**Searching crystals of space group R-3m for a chosen elastic constant C13**

The goal is an elastic constant C13 of 250 GPa, with a tolerance of 8 GPa, among 8 crystals of space group R-3m. We work through them one by one with MACE-MPA-0 calculations in MACE.

The table below lists the mean nearest-neighbour distance for every candidate, taken from earlier calculations.

\begin{tabular}{lr}
\hline
candidate & mean nearest-neighbour distance (Å) \\
\hline
TaVSi2 & 2.43 \\
LiGa4Fe6 & 2.47 \\
TaCrN2 & 2.09 \\
Sn3PbS4 & 2.94 \\
Nb2V2MoC5 & 2.15 \\
Zr4NbN5 & 2.28 \\
AlGa2In2N5 & 2.17 \\
Hf5CN4 & 2.26 \\
\hline
\end{tabular}

We can lean on what is known for crystals of space group R-3m. There, those with a larger mean nearest-neighbour distance have mostly shown a lower elastic constant C13, and this guides the choice.

So we try LiGa4Fe6 first, and the elastic constant C13 is 50 GPa. Too low. We go to a smaller mean nearest-neighbour distance and take TaCrN2, whose mean nearest-neighbour distance is 2.09 Å. That gives 248 GPa. Since the result is within the tolerance of the target value, this is the crystal we wanted.